## AlBAs2 (R3m): thickness of a film with (11-20) faces required for a specified electron affinity

Calculations with PBE0@PBE in GPAW 26.7.0 are used to find the thickness of a film with (11-20) faces at which AlBAs2 (R3m) has an electron affinity of 4.025 eV, within 0.030 eV. The crystal structures were relaxed beforehand with a different method, PBEsol. Only the settings 3.7, 5.5, 7.4 and 9.2 Å are supported for runs.

At 7.4 Å, the first run yields 3.813 eV. Too low, but a single run cannot show which way to move. The second run, at 5.5 Å, yields 3.410 eV.

Since the last step led away from the target, the next run goes to the other side, at 9.2 Å, and yields 4.005 eV. This is within the tolerance of the target, and the search ends after three runs.